Calculations with PET-OMat-S+D3(BJ) in UPET are used to find the biaxial strain in the (0001) plane at which the mean nearest-neighbour distance of Mo4Se7S (P3m1) equals 2.502 Å to within 0.001 Å. The available settings are limited to -0.5, 0, +0.5 and +1 %, and no runs are possible in between.

Starting at 0 %, the result is 2.505 Å.

The result so far is too high, and stretching a crystal usually moves its atoms apart. On that basis the search continues with -0.5 %, which returns 2.502 Å. The search ends here, since the result is close enough to the target. Total: two runs.